The question is at which biaxial strain in the (0001) plane the in-plane stress of Hg2TeS (P3m1) reaches 1.6 GPa, within 0.2 GPa. I answered it with r2SCAN calculations in VASP. At the moment the only settings I can compute are -2, -1, +1 and +2 %.

At -2 %, the first result is -1.6 GPa. Right now the value is too low. Since more stretching needs more tensile stress, I moved to +1 %. The value there is 0.7 GPa. The linear estimate from the last two runs is about +2.2 %. I used +2 %, the closest setting, and got 1.5 GPa. That result meets the target within the tolerance. No further runs are needed.